## Selecting from crystals that contain tellurium by longitudinal speed of sound

The goal is a longitudinal speed of sound of 3.674 km/s, within 0.050 km/s. We test 10 crystals that contain tellurium one by one, using Stillinger-Weber in LAMMPS. The mean atomic mass is known for every candidate. It is listed below.

```
candidate	structure	mean atomic mass (u)
Zn6Te4SeS	C222	84.48
Zn2Hg2Te3S	Pm	118.35
Cd4Te3S	P-43m	108.06
HgZnTe2	P3m1	130.29
Zn5CdHg2Te8	Pm	116.33
Zn7Hg2Te6S3	Cm	95.59
Zn3CdTe2SeS	P3m1	84.35
Zn5Te2S3	R3m	67.83
Cd4TeSe2S	P-42m	95.91
Cd3HgTe2Se2	Pmm2	118.87
```

This trend holds for crystals that contain tellurium in earlier results: a higher mean atomic mass mostly means a lower longitudinal speed of sound. It guides the next choice.

The first candidate is Cd3HgTe2Se2. Its longitudinal speed of sound comes out at 3.450 km/s. Since this is too low, a crystal with a lower mean atomic mass is taken next: Zn5CdHg2Te8, with a mean atomic mass of 116.33 u, which gives 3.453 km/s. Since the value is too low, we try Cd4Te3S. Its mean atomic mass of 108.06 u is lower. The result is 3.689 km/s. This is the crystal sought. In total, three runs were made.